The task was to find which of 9 crystals of space group Pmc2_1 that contain oxygen had a density of 2.98 g/cm³, within 0.10 g/cm³. The density was calculated with PBE in SIESTA for one candidate at a time.

The following table lists the candidates with their mean atomic mass, which did not need to be calculated.

```
candidate  mean atomic mass (u)
TiVO4                      27.1
Ca2AgBiO4                  57.6
WSnO5                      54.6
Mg2AgBiO4                  53.7
TaNbO5                     50.6
Cd2AgBiO4                  75.7
HfTiO4                     48.4
ZrSiO4                     30.6
ZrTiO4                     33.8
```

Since earlier results for crystals of space group Pmc2_1 that contain oxygen mostly paired a higher mean atomic mass with a higher density, this was used to decide which candidate to try.

1. For the first candidate, Mg2AgBiO4, the density was 6.36 g/cm³.
2. Since the result was above the target, I moved to a lower mean atomic mass and took TiVO4 (27.1 u). This gave 2.79 g/cm³.
3. A linear estimate from the last two results placed the target at a mean atomic mass of about 28.5 u. The nearest candidate left was ZrSiO4 (30.6 u), which gave 2.89 g/cm³.

This matched the target of 2.98 g/cm³, and the search was stopped.